# A target change in volume per atom: choosing among platinum-doped crystals

The task: among 13 platinum-doped crystals, find one with a change in volume per atom of 1.49 %, within 0.09 %. Each candidate takes a PET-OMAD-S calculation in UPET 0.3.1, run one after another.

Earlier calculations give the distance to the site's neighbours of each candidate:

```
candidate   crystal structure                                                             defect  mean distance to neighbours (Å)
Co2NiS4                spinel                                         Pt-doped, cell of 28 atoms                            2.349
IrGe4                  P3_121                                         Pt-doped, cell of 30 atoms                            2.594
Ti2ZnPd                P4/mmm  Pt-doped, −1% biaxial strain in the (001) plane, cell of 32 atoms                            2.891
LuCu5                   F-43m                                         Pt-doped, cell of 24 atoms                            2.530
Cr3Ir                   Pm-3n                                         Pt-doped, cell of 32 atoms                            2.585
NiPdSi2                P2_1/m                                         Pt-doped, cell of 32 atoms                            2.608
HfN                 rock salt                                         Pt-doped, cell of 32 atoms                            2.415
Li2NbOsO6                  R3                                         Pt-doped, cell of 40 atoms                            2.041
TiAlRu2               Heusler                                         Pt-doped, cell of 32 atoms                            2.651
Ga4CuRu                  Pmmm                                         Pt-doped, cell of 24 atoms                            2.610
CaAl8Au4Si               P4mm                                         Pt-doped, cell of 28 atoms                            2.484
In4CuAg                  I422                                         Pt-doped, cell of 24 atoms                            2.796
Cu                        fcc                                         Pt-doped, cell of 27 atoms                            2.566
```

Earlier results for platinum-doped crystals show that those with a larger distance to the site's neighbours mostly have a smaller change in volume per atom. We use this to guide the choice.

The calculation for Pt-doped Cr3Ir, the first candidate, gives 0.21 %. Since the value is too low, the next candidate has a smaller distance to the site's neighbours: Pt-doped Co2NiS4 with 2.349 Å, giving 2.28 %. Draw a straight line through the last two results: it reaches the target at a distance to the site's neighbours of about 2.439 Å. Among those left, Pt-doped HfN with 2.415 Å is nearest. Its result is 1.55 %. This crystal meets the target within the tolerance, and the search ends after three runs.